The minimum optical phonon frequency of HfPdWSi (Pmmm) should reach 94.41 cm⁻¹, within 0.60 cm⁻¹. The pressure needed for this is found from PBE calculations in the unnamed code. Calculations are available only at the following settings: 0, 2.5, 5 and 10 GPa.

A first run is made at 0 GPa. It gives 88.80 cm⁻¹. Since the first run sat at the edge of the available settings and fell short, the next run uses 5 GPa from the remaining side. The result is 94.83 cm⁻¹. The result meets the target of 94.41 cm⁻¹ within the tolerance, so no further run is needed. The search took two runs.